For 11 films that contain silicon, the aim is to find one with a work function of 2.48 eV (tolerance 0.06 eV). The work function was obtained one candidate at a time, using PBEsol in GPAW 26.7.0.

Earlier calculations provide mean nearest-neighbour distance for all candidates, as summarised below.

```
candidate        crystal structure                     film  mean nearest-neighbour distance (Å)
ZrHfCo4Si4(010)               C2/m                    3.7 Å                                 2.31
CoMoSi(110)           half-Heusler                    5.8 Å                                 2.31
RuSi(110)                CsCl type                    4.1 Å                                 2.46
TiW2Si2Ge(001)                   –  12 Å, Ti at the surface                                 2.61
SiGeSn2(010)                     –   8 Å, Ge at the surface                                 2.61
VW2Si6(010)                   Immm                   11.7 Å                                 2.53
WSiGe(100)                  P4/nmm                    9.8 Å                                 2.58
MnCo2Si(110)               Heusler                    3.9 Å                                 2.35
NiPtSiGe(010)               P2_1/m                    3.5 Å                                 2.27
BaSi(001)                     Cmcm                    8.2 Å                                 2.86
CaSi(001)                     Cmcm                    7.7 Å                                 2.73
```

Previous results on films that contain silicon were used as a guide. For these, a larger mean nearest-neighbour distance has mostly been accompanied by a smaller work function.

CaSi(001) was calculated first and gives 3.48 eV. This is too high, so a crystal with a larger mean nearest-neighbour distance is taken next: BaSi(001), with a mean nearest-neighbour distance of 2.86 Å. It gives 2.48 eV. A value of 2.48 eV is found for BaSi(001), which meets the target. Two runs were made.